The lattice parameter a of Sc3BiTe4Se2 (single layer) as a function of share of Te replaced by S

The aim is to find the share of Te replaced by S that brings the lattice parameter a of Sc3BiTe4Se2 (single layer) to 3.9214 Å, to within 0.0100 Å. Calculations use PBE in GPAW. We can run at 0, 25, 50, 75 and 100 % only.

At 25 %, the first result is 4.0224 Å. This lies above the target. A second run at 50 % sets the direction and gives 3.9790 Å.

A straight line through the last two runs reaches the target at about 83 %. The nearest available setting is 75 %, which gives 3.9211 Å. This lies within the tolerance of the target, so the search ends after three runs.

Below is every run from this study, in chronological order.

```
share replaced (%)   a (Å)
25                  4.0224
50                  3.9790
75                  3.9211
```